We vary the pressure for Zr (hcp). The goal is a lattice parameter c of 5.10 Å, within 0.01 Å. The calculations use EAM in LAMMPS 22 Jul 2025. The runs are limited to 0, 2, 4 and 8 GPa.

A first run at 0 GPa gives 5.17 Å. The last result was too high. The next step follows from the fact that pressure usually shortens the lattice parameters. We therefore try 4 GPa. The run gives 5.12 Å. We moved toward the target but did not reach it. We continue to 8 GPa. This gives 5.10 Å. The result agrees with 5.10 Å within the tolerance. The search ends after three runs.